Selecting from crystals of space group P4/mmm by volume per atom

Task: among 12 crystals of space group P4/mmm, find one whose volume per atom is 17.02 Å³, within 0.40 Å³. The volume per atom comes from PBE calculations in GPAW 26.7.0, done one at a time.

For each candidate, the mean atomic mass is already available:

```
candidate,mean atomic mass (u)
SrNb2SnO6,49
BaGa4Au3,126
HfMoSi4,64
Ga2TeS,75
TaNbSi2,83
MnZn3,63
TiTaSn2O6,56
CdPd5As,103
Ba2VSiO6,45
AlRu2W,103
TaAlGe2O6,45
CdPbH4,54
```

Previous results for crystals of space group P4/mmm suggest a link: a higher mean atomic mass mostly comes with a larger volume per atom. The choice of candidates follows this.

1. The first candidate is BaGa4Au3. Its volume per atom comes out as 22.45 Å³.
2. The result is above the target. A crystal with a lower mean atomic mass is next, TaNbSi2 at 83 u, and it gives 17.08 Å³.

TaNbSi2 gives 17.08 Å³, which meets the target. The search needed two runs.